For Ba2NbInO6 (P4/mmm), the biaxial strain in the (001) plane is sought at which the volume per atom equals 15.016 Å³, with a tolerance of 0.030 Å³. The values are obtained from calculations with SevenNet-l3i5 in SevenNet. For this purpose, computations are limited to the values 0, +1, +2 and +3 %.

The first run, at +3 %, gives 15.625 Å³.
It is known that stretching a crystal usually gives it more volume. As the value at this stage is too high, the search proceeds to +1 %, which gives 15.225 Å³.
A straight line through the last two runs reaches the target at about 0.0 %. The nearest available setting is 0 %, which gives 15.035 Å³.
The result is therefore close enough to the target of 15.016 Å³, and the search ends after three runs.